For Ba3Sn2As4 (P2_1/c), the strain along [001] under uniaxial stress is to be found at which the volume per atom comes to 31.83 Å³ ± 0.02 Å³. Each setting is calculated with LDA in VASP 6.6.1. The possible settings for a run are limited to 0, +1.2, +2.4 and +3.6 %, so the answer has to be found among these values.

At 0 %, the starting point, the calculation gives 31.55 Å³. The value so far is too low. Since stretching a crystal usually gives it more volume, the next run moves to +2.4 %, which gives 31.84 Å³.

The result lies close enough to the target of 31.83 Å³, and the search stops after two runs. If the runs are interpolated, the setting for exactly 31.83 Å³ comes out at roughly +2.32 %.